The band gap of ScAl6GaN8 (C2/m) as a function of the biaxial strain in the (100) plane

In this section I look for the biaxial strain in the (100) plane that brings the band gap of ScAl6GaN8 (C2/m) to 2.502 eV, within 0.006 eV, with calculations done in VASP 6.6.1 at the PBEsol level. Only the settings -1.5, -0.75, 0, +0.75 and +1.5 % were available for the runs.

The search begins at 0 %, where the result is 2.561 eV. As the value so far is too high and one run gives no direction, a second calculation at -0.75 % was carried out, with the result 2.530 eV. A straight line through the last two runs reaches the target at about -1.43 %, so the next run was made at the nearest available setting, -1.5 %, which gives 2.498 eV. This meets the target of 2.502 eV within the tolerance, which brought the search to an end.